Calculations with PET-MAD-S 1.6 in UPET are used to find the strain along [001] under uniaxial stress that brings the transverse strain of Mg3Al2N4 (C2/c) to 0.757 %, within 0.080 %. Calculations are available only at the following settings: -3, -1.5, +1.5 and +3 %.

The run at +3 % comes first and gives -0.731 %.

It is known that a crystal that is stretched in one direction usually shrinks across it. As the value is too low, the search moves to -1.5 % and obtains 0.396 %.

By a linear estimate, the target lies at about -2.9 %. The next run uses the nearest available setting, -3 %, and gives 0.793 %.

With this value inside the tolerance, the search is complete after three runs.

The runs described above are listed below in the order in which they were made.

| strain (%) | transverse strain (%) |
|---|---|
| 3 | -0.731 |
| -1.5 | 0.396 |
| -3 | 0.793 |